**Search over pressure for a chosen density in Al5AuW2 (P4/mmm)**

The aim is to find the pressure at which the density of Al5AuW2 (P4/mmm) reaches 9.54 g/cm³, to within 0.04 g/cm³. The density is calculated with PBE in VASP 6.6.1. Calculations are available only at the following settings: 0, 5, 10 and 15 GPa.

At 0 GPa, the first run yields 9.26 g/cm³. As the result to date is too low, and because pressure raises the density, the search moves to 5 GPa. This gives 9.55 g/cm³. This is within the tolerance, and the search ends after two runs.